The study seeks the strain along [0001] under uniaxial stress at which La2SeO2 (P-3m1) has a volume per atom of 20.13 Å³, within 0.02 Å³. We run PBEsol in Quantum ESPRESSO to find it. Runs are available at -2, -1, 0, +1 and +2 % and at no other setting.

The search begins at 0 %, which gives 20.16 Å³. With the value too high, the study turns to the side that the physics favours, because stretching a crystal usually gives it more volume. It runs -2 % and obtains 20.01 Å³. With the target between the values at -2 % and 0 %, we try -1 %, between the two, and get 20.08 Å³. No available setting meets the tolerance. The neighbouring settings -1 % and 0 % bracket the target of 20.13 Å³, yet both miss it. Of the two, 0 % comes closest at 20.16 Å³. Linear interpolation places the target at about -0.4 %.